We determine, with optB86b-vdW calculations in VASP, the thickness of a film with (110) faces that brings the density of states near the Fermi level of ScCu (CsCl type) to 0.89 states/eV per atom within 0.01 states/eV per atom. Structural relaxation was done separately, with PBE, before these calculations. The available settings are limited to 4.6, 9.2, 13.8 and 18.5 Å.

A first calculation at 9.2 Å gives 1.00 states/eV per atom. The value is above the target. Since a single run gives no direction, a second run follows at 4.6 Å, with 1.10 states/eV per atom.

The change took the value away from the target, so 13.8 Å is tried next, with 0.89 states/eV per atom. This meets the target of 0.89 states/eV per atom within the tolerance, and no further runs are needed.